Among 15 films with (11-20) faces, we seek one whose surface energy equals 1.28 J/m² within 0.07 J/m². The surface energy is computed with PBE in VASP, for a single candidate per run.

Previous calculations provide the mean nearest-neighbour distance of all candidates, and we summarise them in the table that follows.

| candidate | crystal structure | film | mean nearest-neighbour distance (Å) |
|---|---|---|---|
| ZnCdTeSe(11-20) | R3m | 4.4 Å | 2.51 |
| ScAlN2(11-20) | R3m | 6.6 Å | 1.91 |
| Y2SO2(11-20) | P-3m1 | 5.7 Å | 2.31 |
| Hf2PN(11-20) | R-3m | 6.8 Å | 2.27 |
| GePb3C2(11-20) | P3m1 | 8.0 Å | 2.32 |
| ZnSiN2(11-20) | R-3m | 8.5 Å | 1.85 |
| MgCdSeS(11-20) | P3m1 | 6.3 Å | 2.49 |
| CdMoSnO6(11-20) | P312 | 5.3 Å | 1.89 |
| In2AsN(11-20) | P3m1 | 5.9 Å | 2.27 |
| MgZn2HgO4(11-20) | P3m1 | 5.0 Å | 1.94 |
| AlInBi2(11-20) | R-3m | 6.4 Å | 2.93 |
| Sc3AlN4(11-20) | R-3m | 7.8 Å | 2.08 |
| LiCoO2(11-20) | R-3m | 5.7 Å | 1.89 |
| Cd2SeS(11-20) | R-3m | 5.9 Å | 2.74 |
| LuAlO3(11-20) | R3c | 10.5 Å | 1.93 |

Among films with (11-20) faces, a larger mean nearest-neighbour distance mostly goes with a lower surface energy, as earlier results show. We use this to choose which candidate to calculate. The first calculation, for ScAlN2(11-20), gives 1.41 J/m². Since we are above the target, we move to a larger mean nearest-neighbour distance. MgZn2HgO4(11-20), at 1.94 Å, gives 0.70 J/m². We are below the target and go to a smaller mean nearest-neighbour distance: the calculation for LuAlO3(11-20), with a mean nearest-neighbour distance of 1.93 Å, yields 1.28 J/m². This value matches the target of 1.28 J/m², so the crystal is the one sought, and we stop here.